The aim is to find, among 11 crystals that contain boron, one with a minimum optical phonon frequency of 128 cm⁻¹, within 10 cm⁻¹. Candidates are calculated one after another with LDA in VASP. Known values of the volume per atom, from earlier calculations, are listed for each candidate below.

| candidate | structure | volume per atom (Å³) |
|---|---|---|
| GaBSbP | P3m1 | 18.616 |
| BN | P6_3/mmc | 8.656 |
| B2SbAs | P-4m2 | 15.446 |
| B2AsN | P-4m2 | 9.268 |
| BAs | P6_3/mmc | 17.741 |
| LiBS2 | P3m1 | 14.335 |
| B2PN | R3m | 8.557 |
| GaB2AsN2 | Cm | 9.811 |
| CuBSe2 | P3m1 | 16.649 |
| LiBTe2 | P3m1 | 22.117 |
| MgTiB4 | P6/mmm | 8.759 |

Previous results for crystals that contain boron suggest a link: a larger volume per atom mostly comes with a lower minimum optical phonon frequency. The choice of candidates follows this.

The search starts with B2PN, which gives 293 cm⁻¹. That is too high, so the next candidate has a larger volume per atom: CuBSe2, with 16.649 Å³. It gives 67 cm⁻¹. A straight line through the last two results puts the target at a volume per atom of about 14.465 Å³. Of the remaining candidates, LiBS2 comes nearest, with 14.335 Å³, and gives 123 cm⁻¹. That settles it: this is the crystal that was looked for.